From a set of 13 point defects in crystals that contain barium, a crystal with a maximum atomic orbital moment of 0.053 μB, within 0.006 μB, is to be found by successive PBEsol+SOC calculations with VASP. The crystal structures were not relaxed in these calculations but taken from a prior relaxation with r2SCAN. The following table lists the candidates together with their maximum atomic spin moment, taken from earlier calculations.

```
candidate	crystal structure	defect	max. spin moment of an atom (μB)
Ba2TiSnO6	Fm-3m	4.17% P	0.3
Ba2ZrO4	I4/mmm	V-doped, cell of 35 atoms	0.9
Ba3Nb2O8	R-3m	Ge-doped, cell of 26 atoms	0.3
BaRuO3	P6_3mc	25% Fe	1.5
BaZrO3	cubic perovskite	P-doped, cell of 40 atoms	0.3
Ba3MgTaNbO9	P3m1	Ba vacancy (site 1 of 3), cell of 29 atoms	0.3
BaCu2O2	I4_1/amd	Ni-doped, cell of 30 atoms	0.8
Ba2LaTaO6	R-3	Mo-doped, cell of 40 atoms	0.7
BaNiO2	Cmcm	25% Al	0.4
BaY2O4	spinel	Ba vacancy, cell of 27 atoms	0.4
BaCo2Ge2	I4/mmm	25% Zn	0.6
BaFeO3	P6_3/mmc	Co-doped, cell of 30 atoms	3.6
BaSi2	Pnma	Mn-doped, cell of 24 atoms	3.6
```

Candidates are selected on the basis that, for point defects in crystals that contain barium, earlier results mostly link a larger maximum atomic spin moment with a larger maximum atomic orbital moment.

Co-doped BaFeO3 is calculated first and gives 0.062 μB.

The result lies above the target, and the next candidate is therefore BaRuO3 with 25% Fe, whose maximum atomic spin moment is smaller at 1.5 μB. A value of 0.155 μB is obtained.

For BaRuO3 with 25% Fe, the deviation from the target increases rather than decreases, which shows that the maximum atomic spin moment is not all that matters. The search proceeds. As the result is too high, Ba2TiSnO6 with 4.17% P is calculated next, its maximum atomic spin moment of 0.3 μB being smaller. It yields 0.004 μB.

A straight line through the last two results places the target at a maximum atomic spin moment of about 0.7 μB. Of the remaining candidates, Mo-doped Ba2LaTaO6 (0.7 μB) lies closest and gives 0.054 μB.

This result is within the tolerance, so this crystal was identified as the one sought.